Which pressure brings the mean nearest-neighbour distance of ReMoS4 (R3m) to 2.400 Å, give or take 0.001 Å? The calculations below, done with rev-vdW-DF2 in VASP, settle it. Keep in mind that calculations could only be done for 0, 1.5, 3 and 6 GPa.

A first run at 0 GPa yields 2.408 Å. Here the physics helps: pressure usually brings the atoms closer together. With the current value too high, the search moves to 1.5 GPa, giving 2.404 Å. A straight line through the last two runs reaches the target at about 3.0 GPa. The nearest available setting is 3 GPa, which gives 2.400 Å. With that, the target is met within tolerance and no further runs are needed.